### Reaching a target in-plane stress in Ta3AlC2 (P6_3/mmc) by adjusting the biaxial strain in the (10-10) plane

Which biaxial strain in the (10-10) plane gives Ta3AlC2 (P6_3/mmc) an in-plane stress of −4.16 GPa, within 0.70 GPa? Calculations with PBEsol, carried out in VASP 6.6.1, settle this. The accessible settings are limited to -1.5, -0.75, +0.75 and +1.5 %.

Starting at +1.5 %, the calculation returns 7.09 GPa. The value so far is too high. It is known that more stretching needs more tensile stress. The next run therefore uses +0.75 %, which gives 3.65 GPa. A straight line through the last two runs reaches the target at about −0.95 %. The nearest available setting is −0.75 %, which gives −3.83 GPa. This meets the target of −4.16 GPa within the tolerance. Three runs were needed in total.